# Biaxial strain in the (0001) plane needed to reach a target phonon-limited electron mobility at 300 K in the strained plane in ZnO (wurtzite)

At which biaxial strain in the (0001) plane does the phonon-limited electron mobility at 300 K in the strained plane of ZnO (wurtzite) reach 327.5 cm²/(V s), within 2.0 cm²/(V s)? This is answered here by calculations with PBEsol in Quantum ESPRESSO. For the mobility, the bands were fitted to HSE06 in VASP, and the electron–phonon couplings come from a GGA in Quantum ESPRESSO. The runs were limited to 0, +1.5, +3 and +4.5 %, and any answer has to be chosen from among these settings.

We begin at 0 %, where the calculation gives 337.1 cm²/(V s). The search began at one boundary of the settings, where the value proved too high. Moving to the only side left, it tries +1.5 % and finds 331.9 cm²/(V s).

The last two results, joined by a straight line, reach the target at about +2.8 %. Taking the nearest available setting, +3 %, gives 327.6 cm²/(V s). This is close enough to 327.5 cm²/(V s) to stop, after three runs in total.

Each run mentioned above appears in the table below, listed in the order of execution.

```
strain (%)	phonon-limited electron mobility at 300 K in the strained plane (cm²/(V s))
0	337.1
1.5	331.9
3	327.6
```